### A worked search: the elastic constant C12 of crystals of space group P3m1

In this example we had 13 crystals of space group P3m1 and wanted to find one with an elastic constant C12 of 33.1 GPa, within 4.0 GPa. We calculated the elastic constant C12 with PET-OMAD-S in UPET, one candidate at a time.

Earlier calculations had given us the volume per atom for each candidate. The table below lists them.

| candidate | volume per atom (Å³) |
|---|---|
| MgZn2CdS4 | 21.369 |
| Zn5CdTe6 | 29.017 |
| Al4Ga2As3N3 | 16.148 |
| GaIn2SbAs2 | 28.422 |
| TaNbN | 13.236 |
| Ge2SnSe2S | 22.539 |
| ScAl2Ga3N6 | 11.525 |
| Mg3Zn3Se5S | 23.612 |
| Mg3Cd3Se5S | 26.550 |
| Zn2BeS3 | 17.531 |
| MgZn2SeS2 | 21.288 |
| ZrHf3Al2C2 | 16.435 |
| InBiS2 | 37.154 |

Our choice was guided by earlier results for crystals of space group P3m1. In those, a larger volume per atom had mostly come with a lower elastic constant C12.

1. We started with MgZn2SeS2. Its elastic constant C12 was 44.4 GPa.
2. The result was above the target. We therefore picked Mg3Zn3Se5S, with a larger volume per atom of 23.612 Å³, and got 41.8 GPa.
3. From a linear estimate through the last two points, the target lay near a volume per atom of 31.388 Å³. The nearest candidate left was Zn5CdTe6, with 29.017 Å³. Its result was 33.7 GPa.

This crystal met the target of 33.1 GPa within the tolerance, so we stopped.